### The density of crystals of space group Pm-3n: finding a suitable crystal

Which of 11 crystals of space group Pm-3n has a density of 9.164 g/cm³, within 0.080 g/cm³? To answer this, we calculate the density of one candidate after another with OFR2 in VASP. The table below gives the mean atomic mass of every candidate, which is known beforehand.

| candidate | mean atomic mass (u) |
|---|---|
| V3Cu | 54.1 |
| Nb3Sn | 99.4 |
| Nb3Al | 76.4 |
| V3Co | 52.9 |
| Nb3Si | 76.7 |
| Nb3Sb | 100.1 |
| Mo3Si | 79.0 |
| V3Pd | 64.8 |
| Ti3Sn | 65.6 |
| V3Ni | 52.9 |
| Ti3Au | 85.1 |

The choice is guided by a tendency seen in earlier results for crystals of space group Pm-3n: a higher mean atomic mass mostly goes with a higher density. The search starts at Nb3Si, whose calculated density is 7.820 g/cm³. The result falls short of the target. We therefore turn to Nb3Sb, whose mean atomic mass is higher at 100.1 u, and obtain 9.198 g/cm³. The result matches the target of 9.164 g/cm³ within the tolerance, so this is the crystal we were looking for.